Which of 11 crystals of space group C2/c that contain oxygen has a minimum direct gap of 0.638 eV, within 0.100 eV? The minimum direct gap is calculated for one candidate at a time, with PBEsol in GPAW. Earlier calculations provide the formation energy of all candidates. They are collected in the table below.

| candidate | formation energy (eV/atom) |
|---|---|
| NaInSi2O6 | −2.4094 |
| TaBiO4 | −2.2454 |
| CeSnO4 | −2.5387 |
| CeHfO4 | −3.4623 |
| CaGe2O5 | −2.1578 |
| CaSi2O5 | −2.9214 |
| Zr3HfO8 | −3.5274 |
| Zn2Te3O8 | −1.2510 |
| CaSn2O5 | −2.0128 |
| MnCrCdO4 | −1.6002 |
| CaPb2O5 | −1.3897 |

For crystals of space group C2/c that contain oxygen, earlier results link a higher formation energy with a smaller minimum direct gap in most cases. The choice of the next candidate followed this rule. The first calculation, for CaPb2O5, gives 0.499 eV. This is too low. A crystal with a lower formation energy is next. This is MnCrCdO4, with a formation energy of −1.6002 eV/atom. It gives 0.627 eV. With 0.627 eV, MnCrCdO4 meets the target. The search ends here.